**MgPbO2 (Amm2): setting density by biaxial strain in the (010) plane**

This search looks for the biaxial strain in the (010) plane at which the density of MgPbO2 (Amm2) comes to 7.774 g/cm³, to within 0.010 g/cm³. PET-OMAD-S calculations, run in UPET 0.3.1. Runs are possible only at -1.5, -1, -0.5 and 0 %.

Starting at 0 %: 7.705 g/cm³. As stretching a crystal usually lowers its density, a value that is too low calls for a step toward -0.5 %. That run gives 7.768 g/cm³. This result is close enough to 7.774 g/cm³, and the search ends.